The task is to find, among 11 crystals of space group R-3m, a crystal whose effective electron mass is 0.293 mₑ to within 0.020 mₑ. Each candidate is calculated separately using CP2K 2026.2 with rev-vdW-DF2. For each candidate, the minimum direct gap from earlier calculations is listed below.

| candidate | minimum direct gap (eV) |
|---|---|
| YAlN2 | 2.095 |
| Li4NCl | 1.822 |
| Cs4HgP2 | 0.905 |
| ScGaN2 | 2.684 |
| Na4HgP2 | 0.986 |
| AlIn3N4 | 0.558 |
| ZrIN | 1.806 |
| Pb8Te4SeS3 | 0.526 |
| PbBi2Se4 | 0.306 |
| K4HgP2 | 0.963 |
| SrAs2C | 0.704 |

I used a trend from earlier results for crystals of space group R-3m. Those with a larger minimum direct gap mostly also have a larger effective electron mass.

1. I started with YAlN2. Its effective electron mass comes out as 0.315 mₑ.
2. Since the result is too high, I moved to ZrIN, whose minimum direct gap is smaller at 1.806 eV. The result is 0.886 mₑ.
3. The result for ZrIN moved away from the target, against the rule of thumb, so the minimum direct gap is not all that counts. I continue the search. Since the result is too high, I moved to PbBi2Se4, whose minimum direct gap is smaller at 0.306 eV. The result is 0.125 mₑ.
4. A straight line through the last two results puts the target at a minimum direct gap of about 0.637 eV. Of the remaining candidates, SrAs2C comes nearest (0.704 eV), and it gives 0.226 mₑ.
5. From a linear estimate over the last two runs, the minimum direct gap should be about 0.968 eV. The closest remaining candidate is K4HgP2 at 0.963 eV, which gives 0.277 mₑ.

I therefore ended the search here, since this is the crystal I set out to find.